Which of 14 crystals that contain magnesium has a shear modulus of 30.10 GPa, within 3.00 GPa? The shear modulus is calculated for one candidate at a time with PBEsol in the unnamed code.

The candidates and their formation energy, as found in earlier calculations, are as follows.

```
candidate,formation energy (eV/atom)
Mg2VGaP4 (I-4),-0.2755
MgGa2Te2Se2 (C2),-0.5903
MgTi (CsCl type),0.2880
MgCd3Te2Se2 (P3m1),-0.5694
Mg2TiSnO6 (R3),-2.5710
MgNi2Sn (Heusler),-0.2962
Sr3MgO4 (P4/mmm),-2.6357
MgHf4ZnI2N6 (I4/mmm),-1.2065
Mg3ZnAg2 (P6_3/mmc),0.0543
MgSnO3 (R-3),-2.1604
MgSn2Br6 (P-31m),-1.0869
MgPbO3 (R3c),-1.6646
LiMg4B3N6 (Im-3m),-0.7976
Mg3P2 (P-3m1),-0.6502
```

Among crystals that contain magnesium, a higher formation energy has mostly gone with a lower shear modulus in earlier results, and the search uses this as a guide.

The search starts with MgHf4ZnI2N6, whose shear modulus comes out as 61.59 GPa. That is too high, so a crystal with a higher formation energy comes next: Mg3ZnAg2, whose formation energy is 0.0543 eV/atom. It gives 24.31 GPa. A straight line through the last two results puts the target at a formation energy of about -0.1415 eV/atom. Among the crystals left, Mg2VGaP4 comes nearest, at -0.2755 eV/atom, and gives 15.08 GPa. With Mg2VGaP4, the value moved the wrong way despite the rule of thumb, showing that the formation energy alone does not decide the outcome. The search continues from here. To bring the value up, a crystal with a lower formation energy is chosen: LiMg4B3N6, at -0.7976 eV/atom. It gives 53.64 GPa. By a linear estimate from the last two results, the target lies near a formation energy of -0.4789 eV/atom. The closest remaining candidate is MgCd3Te2Se2 (-0.5694 eV/atom), which gives 13.15 GPa. On a straight line through the two latest results, the target corresponds to a formation energy near -0.6649 eV/atom. Next is Mg3P2, the closest of those left at -0.6502 eV/atom. It gives 30.03 GPa. This crystal is the one that was looked for, so the search ends after six runs.